For PtS (P4_2/mmc), the elastic constant C11 depends on strain along [001] under uniaxial stress. The aim is a value of 222.69 GPa, within 0.50 GPa. The calculations are done with PBEsol in Quantum ESPRESSO. The settings at which a calculation may be performed are restricted to -2.25, -1.5, -0.75 and 0 %.

At 0 %, the first run yields 212.70 GPa. The first value was too low. It came from a setting at the end of the range. Every other setting lies on the same side. We try -1.5 % and get 219.22 GPa. The last two runs give a straight line. That line hits the target at roughly -2.30 %. So the next run is at -2.25 %. It yields 222.45 GPa. The result 222.45 GPa at -2.25 % is close enough to 222.69 GPa. It took three runs to get there.

Below is a summary of all runs. They follow the order in which they were carried out.

| strain (%) | C11 (GPa) |
|---|---|
| 0 | 212.70 |
| -1.5 | 219.22 |
| -2.25 | 222.45 |